This search goes through 12 crystals that contain silicon to find one with a band gap of 3.4 eV, within 0.2 eV. The band gap is calculated with RPBE+D3 in GPAW, one candidate at a time. Before these calculations, the crystal structures had been relaxed with PBE.

As a starting point, the known mean atomic mass of every candidate is listed in the table below.

| candidate | structure | mean atomic mass (u) |
|---|---|---|
| SiGe2SnO8 | P1 | 35 |
| Si2CO6 | C222 | 18 |
| KLaSi4 | Pmmm | 48 |
| MgZnSiGeN4 | P1 | 31 |
| SiC | P3m1 | 20 |
| SnSiO4 | P2_1 | 35 |
| Mg2SiGeO6 | R3 | 25 |
| SiC | zinc blende | 20 |
| MgSiO3 | R32 | 20 |
| Si3N4 | P6_3/m | 20 |
| SiO2 | P3_221 | 20 |
| Mg2SiGeN4 | Pc | 26 |

For crystals that contain silicon, earlier results show a common pattern: when the mean atomic mass is higher, the band gap is mostly smaller. Let's use that to pick candidates.

To start, we calculate SnSiO4 and obtain 2.6 eV. That falls short, so the next candidate is MgZnSiGeN4, with a lower mean atomic mass of 31 u. Its result is 2.8 eV. Because the result is too low, we choose Mg2SiGeO6, whose mean atomic mass of 25 u is lower. Its result is 3.4 eV. This is the crystal we were looking for, so the search is finished.